**Biaxial strain in the (0001) plane as a means of setting the in-plane stress of GaInP2 (P3m1)**

We determine the biaxial strain in the (0001) plane at which the in-plane stress of GaInP2 (P3m1) reaches 1.192 GPa to within 0.200 GPa, using PET-OMat-S calculations performed with UPET 0.3.1. The available runs are restricted to settings of -1.6, -0.8, +0.8 and +1.6 %.

The first run, at +1.6 %, gives 2.228 GPa. The value obtained so far is too high. Since more stretching needs more tensile stress, the next run used -0.8 %, which gave -1.215 GPa. From a linear estimate through the last two points, the target is expected near +0.88 %. We therefore run at +0.8 %, the closest available setting, and obtain 1.167 GPa. This value lies within the tolerance, and the search therefore ends after three runs.

The table below lists each of the runs discussed, in the order of execution.

| strain (%) | in-plane stress (GPa) |
|---|---|
| 1.6 | 2.228 |
| -0.8 | -1.215 |
| 0.8 | 1.167 |